This search finds the share of Al replaced by Ga for which AlCdAsSe (R3m) reaches a mean nearest-neighbour distance of 2.5008 Å, with a tolerance of 0.0010 Å. Runs use HSE06 in VASP 6.6.1. Only the following settings are available for runs: 0, 33.3, 66.7 and 100 %.

A first calculation at 33.3 % yields 2.4925 Å. The value is below target. To find the direction, the next run is at 100 %: 2.5076 Å.

A straight line through the last two runs reaches the target near 70 %. The nearest available setting, 66.7 %, gives 2.5003 Å. With this result inside the tolerance, the search ends. It took three runs.

The table gives every run from the preceding steps, ordered as they were performed.

| share replaced (%) | mean nearest-neighbour distance (Å) |
|---|---|
| 33.3 | 2.4925 |
| 100 | 2.5076 |
| 66.7 | 2.5003 |